Our goal is a volume per atom of 16.126 Å³ for TaNbAl10 (P312), within 0.030 Å³, and the setting we can change is the biaxial strain in the (0001) plane. We find it by running PET-OMAD-S calculations in UPET. To answer this, we work with a short list of settings: 0, +0.75, +1.5 and +2.25 %. No other settings can be used for the runs.

We begin at +2.25 %. This first run gives 16.376 Å³. The value so far is too high. We know that stretching a crystal usually gives it more volume, so the next setting should lie on the side this points to. We try +0.75 %, which gives 16.050 Å³. The results at +0.75 % and +2.25 % lie on either side of the target. A setting between them, +1.5 %, is the natural next choice. It gives 16.222 Å³. Here no available setting gives the target. The neighbouring settings +0.75 % and +1.5 % give results on either side of 16.126 Å³, yet both fall outside the tolerance. The nearest result comes from +0.75 %, which gives 16.050 Å³. If we draw a straight line between the two results, it meets the target at about +1.08 %.